For HfTi3O8 (P3m1), the share of Ti replaced by Sn that brings the lattice parameter a to 6.248 Å within 0.010 Å was sought through calculations with MACE-MPA-0 in MACE. Calculations can be performed only at the following settings: 0, 33.3, 66.7 and 100 %.

Initially, a value of 6.062 Å was obtained at 0 %.

With the first run placed at the end of the range and its value found to be too low, the settings on one side were excluded. The calculation at 66.7 % followed and gave 6.244 Å. The value agrees with the target of 6.248 Å within the tolerance, and the search was therefore stopped after two runs.